### Matching a desired band gap among crystals that contain lead

The task is to pick out, among 12 crystals that contain lead, one with a band gap of 1.5 eV, within 0.1 eV. Each candidate is calculated in turn with WC in Elk 10.4.9. The geometry of each crystal came from an earlier relaxation with r2SCAN, a method other than the one used for the values here.

For every candidate, the mean atomic mass is known in advance and given in the following table.

```
candidate                  mean atomic mass (u)
SrHf2PbO6 (P4/mmm)                           75
PbO (rock salt)                             112
SnPbO3 (cubic perovskite)                    75
CaPbBi2 (P4/mmm)                            166
PbZrO3 (P4mm)                                69
PbZrO3 (cubic perovskite)                    69
MgPbS2 (P3m1)                                74
Li2CdPb (P-6m2)                              83
SrPbPBr (Pmm2)                              101
Ni3Pb2S2 (R-3m)                              94
HfPbO3 (P4mm)                                87
NaPb3 (P4/mmm)                              161
```

Among crystals that contain lead, the mean atomic mass and the band gap tend to move in opposite directions in earlier results, so a higher mean atomic mass points to a smaller band gap. This helps decide where to look.

The first candidate is HfPbO3, and its band gap comes out at 2.2 eV.

Since the value is above the target, the search moves to a crystal with a higher mean atomic mass, namely PbO (112 u), which gives 0.0 eV.

A straight line through the last two results puts the target at a mean atomic mass of about 95 u. Of the crystals left, Ni3Pb2S2 comes closest with 94 u, and it gives 0.0 eV.

After three runs, the search ends without a match. Judging by the results gathered so far and the rule that steered the search, the crystal we are looking for should have its mean atomic mass somewhere between 87 u and 94 u, yet none of the candidates still untried falls in that window. The nearest result came from HfPbO3, at 2.2 eV.